We searched for the pressure at which TiC (rock salt) had a volume per atom of 10.171 Å³, allowing a deviation of 0.010 Å³. All runs used r2SCAN in GPAW. We could only run calculations at 0, 2, 4 and 8 GPa, so we limited the search to these settings.

We began with a run at 4 GPa, which gave 10.017 Å³.

At this point the value was too low. We knew that pressure lowers the volume per atom, so we chose 2 GPa as the next setting, on the side that this pointed to. It gave 10.089 Å³.

From the last two points, a straight line gave about -0.3 GPa for the target. The nearest available setting was 0 GPa. It gave 10.165 Å³.

The value lay within the tolerance, and the search was complete after three runs.